We determine, through calculations with Tersoff in LAMMPS, the pressure at which the lattice parameter c of Si3Ge (Pmm2) equals 5.461 Å within 0.004 Å. Runs were possible at 0, 1, 2, 3 and 4 GPa and at no other settings, which limits the question to these points.

Starting at 0 GPa, the calculation returns 5.480 Å. The value so far was too high. Because pressure usually shortens the lattice parameters, the next run used 2 GPa, which gave 5.442 Å. A straight line through the last two runs reaches the target at about 1.0 GPa. The nearest available setting is 1 GPa, which gives 5.461 Å. The value is therefore acceptable, and the search concludes after three runs in total.